## Matching a chosen ionisation energy within films that contain germanium

The question is which of 14 films that contain germanium has an ionisation energy of 7.408 eV, to within 0.200 eV. The ionisation energy is calculated for one candidate at a time with PBEsol in the unnamed code.

The mean nearest-neighbour distance of each candidate is known from earlier calculations:

| candidate | crystal structure | film | mean nearest-neighbour distance (Å) |
|---|---|---|---|
| Zr2Ge4SeO11(10-11) | – | 12 Å, Se at the surface | 1.905 |
| MgAg2GeTe4(100) | I-42m | 15.8 Å | 2.649 |
| Ge3SnTe2Se2(010) | Cm | 4.1 Å | 2.635 |
| Al2SiGeO7(010) | Cm | 7.8 Å | 1.721 |
| Hg5Si2Ge3S5(11-20) | – | 9 Å, Si at the surface | 2.429 |
| SrGeF6(001) | Fm-3m | 12.6 Å | 1.875 |
| Si2GeC(100) | Pmn2_1 | 10.1 Å | 1.990 |
| MgCd3Ge4N8(010) | – | 14 Å, Mg at the surface | 1.920 |
| SrCoGe2O6(001) | C2/c | 10.5 Å | 1.846 |
| HfNiGe(110) | half-Heusler | 8.2 Å | 2.433 |
| SiGeN2O(001) | P2_1 | 4.8 Å | 1.704 |
| GeO2(100) | rutile | 11.1 Å | 1.860 |
| ZnGeO3(001) | Pnma | 7.5 Å | 1.901 |
| Si3GeSn2C4(11-20) | R3m | 3.4 Å | 1.926 |

Among films that contain germanium, a larger mean nearest-neighbour distance has mostly gone with a lower ionisation energy in earlier results. The search uses this as a guide.

1. First up is Si3GeSn2C4(11-20), which gives 4.782 eV.
2. Below target, hence a candidate with a smaller mean nearest-neighbour distance: Al2SiGeO7(010), with 1.721 Å, giving 7.412 eV.

That matches the target of 7.408 eV. Search closed after two runs.